# Adjustment of share of Cd replaced by Zn to reach a target bulk modulus in CdTe (zinc blende)

To establish the share of Cd replaced by Zn that gives CdTe (zinc blende) a bulk modulus of 40.95 GPa, within 0.40 GPa, a series of PET-OMAD-S calculations is run in UPET 0.3.1. Calculations are available only at 0, 25, 50, 75 and 100 %.

The search begins at 25 %, where the result is 42.26 GPa.

This is above the target. As a single run does not show which direction to take, a second run is made at 75 %. It gives 47.36 GPa.

As the last step increased the deviation from the target, the direction is reversed. The calculation at 0 % yields 40.84 GPa.

This lies within the tolerance, and no further runs are required.